## The mean nearest-neighbour distance of NbMo2Se3S3 (single layer) as a function of biaxial strain in its plane

My aim in this section is to find the biaxial strain in its plane at which NbMo2Se3S3 (single layer) attains a mean nearest-neighbour distance of 2.465 Å, to within 0.001 Å. The calculations were done with PBE, using VASP 6.6.1. Calculations are available only at the following settings: 0, +0.5, +1 and +2 %.

The run at 0 %, with which I began, gives 2.462 Å. The value so far is too low. Since stretching a crystal usually moves its atoms apart, I move to +0.5 %, which gives 2.465 Å. This lies within the tolerance of the target, so I end the search here, after two runs.